We ask at which strain along [001] under uniaxial stress the volume per atom of GaAlN2 (P4/mmm) reaches 9.100 Å³, within 0.007 Å³, and answer this with PBE calculations in VASP. Calculations are available only at the following settings: -3, -2, -1 and 0 %.

The search opens with a run at 0 %, which gives 9.115 Å³. The current value is too high, and the physics offers a clear guide here: stretching a crystal usually gives it more volume. Following this, the search turns to −1 %, where the value is 9.082 Å³. It is not possible to reach 9.100 Å³ within the tolerance with the available settings. The two neighbouring settings −1 % and 0 % give results on either side of it, the closer being 0 % at 9.115 Å³. Taking a straight line between them, the target would correspond to about −0.5 %.